Target volume per atom for WMoS4 (P-3m1) through adjustment of the biaxial strain in the (0001) plane

This section describes a search: at which biaxial strain in the (0001) plane does the volume per atom of WMoS4 (P-3m1) come to 17.99 Å³, within 0.02 Å³? The calculations were done with MACE-MPA-0+D3(BJ), using MACE. Only the settings 0, +0.5, +1 and +1.5 % can be computed, and the search is restricted to these values.

Our starting point is 0 %, which gives 17.86 Å³. The result so far is too low, and stretching a crystal usually gives it more volume. On that basis the search continues with +0.5 %, which returns 18.00 Å³. With this result inside the tolerance, the search is complete. It took two runs in total. Interpolation between the runs puts exactly 17.99 Å³ at roughly +0.464 %.